Finding the share of Al replaced by In that gives Al3GaO6 (Pm) a chosen band gap

We want the band gap of Al3GaO6 (Pm) to come to 2.61 eV, within 0.10 eV, and ask which share of Al replaced by In achieves this. The answer comes from PBE calculations in CP2K 2026.2. The atomic positions and cell shapes come from an earlier relaxation with PBEsol. We can carry out runs at 0, 33.3, 66.7 and 100 % and at no other settings.

The search opens with a run at 66.7 %, which gives 1.35 eV.

The value is too low, but from one run we cannot tell the direction. So we try 33.3 %, which gives 2.57 eV. The search is finished, since this value is close enough to 2.61 eV. It took two runs.